At which biaxial strain in the (0001) plane does the mean nearest-neighbour distance of GaIn3Se3S (P3m1) reach 2.6163 Å, within 0.0020 Å? I ran vdW-DF-cx calculations in SIESTA 5.4.2 to find out. Calculations were possible at -1.2, 0, +1.2 and +2.4 %, and at no other settings.

First run at 0 %: 2.6049 Å.

Stretching a crystal usually moves its atoms apart. Given that the value is too low, +1.2 % is the sensible next setting, and it gives 2.6164 Å.

This one is inside the tolerance, and the search ends with two runs.

If one wanted exactly 2.6163 Å, interpolation points to about +1.19 %.